### Adjusting the minimum direct gap of LaGaO3 (Imma) by biaxial strain in the (010) plane

The biaxial strain in the (010) plane is varied until the minimum direct gap of LaGaO3 (Imma) equals 3.68 eV to within 0.01 eV. Each run is a calculation with PBEsol in the unnamed code. Calculations are available only at the following settings: -0.75, 0, +0.75 and +1.5 %.

The first run, at +0.75 %, gives 3.59 eV.

Being below the target, this result calls for a second run to show the direction of change. At +1.5 %, the value is 3.51 eV.

On a linear estimate from the last two runs, the target lies near −0.09 %. The closest setting available is 0 %, and the result there is 3.64 eV.

The straight line through the two latest results crosses the target at about −0.46 %. Accordingly, the next run is made at −0.75 %, the closest available setting. It gives 3.68 eV.

As this lies within the tolerance, the search terminates here.

The following table records every run described above, in the order of execution.

| strain (%) | minimum direct gap (eV) |
|---|---|
| 0.75 | 3.59 |
| 1.5 | 3.51 |
| 0 | 3.64 |
| −0.75 | 3.68 |